This search goes through 13 crystals that contain aluminium to find an elastic constant C44 of 26 GPa, within 4 GPa. We calculate the elastic constant C44 with SevenNet-l3i5 in SevenNet 0.13.0 for one crystal at a time.

For each candidate, the formation energy is already known from earlier calculations:

| candidate | structure | formation energy (eV/atom) |
|---|---|---|
| AlBN2 | R3m | −0.9599 |
| Y2Sc2AlN5 | R3m | −1.5897 |
| LuAlGa2O6 | R3 | −2.5298 |
| Ti5AlSiC3 | R3m | −0.8417 |
| Nb2AlCo7Mo3 | R3m | −0.1828 |
| Nb3Al3N8 | P-6 | −0.9428 |
| Al2SnC2 | P-3m1 | 0.3766 |
| Y6Al2O | Fm-3m | −0.8719 |
| Ti2Al5Ni2Rh5 | P4mm | −0.8942 |
| Al3Ni2Cu3Pd4 | P3m1 | −0.4300 |
| Al2CoCu2 | R3m | −0.1065 |
| Al3BSb3As | R3m | −0.0129 |
| GaAlP2 | P-4m2 | −0.5352 |

Earlier results for crystals that contain aluminium guide the search. In these crystals, the elastic constant C44 is mostly lower when the formation energy is higher.

We begin with Nb2AlCo7Mo3 and obtain 60 GPa. Since the value is too high, we choose Al2SnC2, with a higher formation energy of 0.3766 eV/atom. The calculation gives 4 GPa. From a straight line through the last two results, the target corresponds to a formation energy of about 0.1568 eV/atom. Of the crystals left, Al3BSb3As (−0.0129 eV/atom) fits best and returns 23 GPa. With this result, the search has found the crystal it needs.